### Finding the strain along [0001] under uniaxial stress that gives NaAuTe (P6_3/mmc) a wanted transverse strain

The task: find the strain along [0001] under uniaxial stress at which NaAuTe (P6_3/mmc) has a transverse strain of 0.061 %, to within 0.006 %. Each run is a PBE calculation in VASP. Only the settings -1, -0.5, +0.5 and +1 % are available for runs.

A first run at +0.5 % gives -0.031 %. So far the result is too low. We know that a crystal that is stretched in one direction usually shrinks across it, so we move to -0.5 % and get 0.032 %. From the last two runs, a linear estimate puts the target at about -0.96 %. At -1 %, the nearest available setting, the result is 0.063 %. That is close enough to 0.061 %, so we stop.